### Selection of crystals of three elements by mean nearest-neighbour distance

The question was which of 12 crystals of three elements had a mean nearest-neighbour distance of 1.93 Å, within 0.03 Å. It was answered by HSE12s calculations in the unnamed code, one candidate after another.

The table below gives the known mean atomic mass of each candidate.

\begin{tabular}{lr}
\hline
candidate & mean atomic mass (u) \\
\hline
Ag4Au4Sn (Imm2) & 148.67 \\
Nb2Cr3Mo (R-3m) & 72.96 \\
NiAuSn (I4/mmm) & 124.79 \\
SrPdAs (P6\_3/mmc) & 89.65 \\
NiAgSn (I4/mmm) & 95.09 \\
In4CoPd (P4/mmm) & 104.11 \\
Al4GaIr5 (P4/mmm) & 113.88 \\
VWB4 (Pmma) & 46.34 \\
Sr2Ti2O5 (P4/mmm) & 39.00 \\
V2Zn5Al (C222) & 56.97 \\
TiNi6Si4 (P-6m2) & 46.58 \\
Ti3SnO8 (Immm) & 32.53 \\
\hline
\end{tabular}

In earlier results for crystals of three elements, those with a higher mean atomic mass mostly also had a larger mean nearest-neighbour distance, and this trend guided the search.

The first calculation, for NiAuSn, gave a mean nearest-neighbour distance of 2.68 Å.

The value exceeded the target, so the search moved to a lower mean atomic mass, taking Sr2Ti2O5 (39.00 u). It gave 2.11 Å.

This was too high, so a crystal with a lower mean atomic mass came next: Ti3SnO8, with a mean atomic mass of 32.53 u. It gave 1.95 Å.

This crystal satisfied the target within the tolerance, and no further candidates were checked.